**Screening crystals of three elements by volume per atom**

This search goes through 13 crystals of three elements to find one whose volume per atom is 11.631 Å³, within 0.800 Å³. Candidates are run one at a time with LDA in SIESTA. We already have the mean atomic mass for all candidates, as listed here.

```
candidate  structure  mean atomic mass (u)
SrIn2As2    P6_3/mmc                  93.4
TiWO4        P-42_1m                  49.3
NbMoSi4       P4/mmm                  50.2
HfTi7N8         P2/m                  39.1
CaZn2As2       P-3m1                  64.1
In3SbAs2        Imm2                 102.7
BiSb7Te12        R3m                 129.6
Hf2Se3S         P3m1                 104.3
KTaO3           Cmmm                  53.6
Nb3O7F          Cmmm                  37.2
MnAsO3           R3m                  35.6
Cd3Br4F2      I4/mmm                  77.2
TiNi2Sn      Heusler                  71.0
```

Among crystals of three elements, a higher mean atomic mass has mostly gone with a larger volume per atom in earlier results, and the search uses this to choose the next candidate.

The search begins with CaZn2As2, whose volume per atom is 19.729 Å³. Too high, so we choose a lower mean atomic mass. The next candidate is MnAsO3 (35.6 u), which gives 11.933 Å³. Since this matches 11.631 Å³ within the tolerance, the search ends with this crystal.